The exercise asked which of 14 crystals of space group P-3m1 had an elastic constant C11 of 528.69 GPa, within 10.00 GPa. The elastic constant C11 was calculated with PET-OMat-S in UPET 0.3.1, one candidate at a time.

The volume per atom of each candidate was already known from earlier calculations and is listed below.

| candidate | volume per atom (Å³) |
|---|---|
| Gd2O3 | 14.47 |
| CoCu5Sn6 | 18.93 |
| HfTa5C6 | 11.41 |
| PdPt2Sn6 | 23.43 |
| Ta2NbP3 | 16.28 |
| Cs2BaZrS4 | 31.58 |
| Ga2PbH2 | 16.27 |
| Au5Pd3Sn8 | 22.55 |
| MnCo2RuGe2 | 12.67 |
| Sn2PbSe2S | 27.51 |
| Co3Pd2 | 12.82 |
| In2AuSb3 | 27.38 |
| Lu2O3 | 12.66 |
| NaLi2LaSb2 | 24.76 |

Earlier data on crystals of space group P-3m1 showed a larger volume per atom mostly paired with a lower elastic constant C11. The next candidate was chosen with this in mind. Starting with Lu2O3, we found an elastic constant C11 of 273.40 GPa. Since the value was below the target, the search moved to a smaller volume per atom with HfTa5C6, at 11.41 Å³, which gave 532.93 GPa. This crystal met the target within the tolerance, and the search ended after two runs.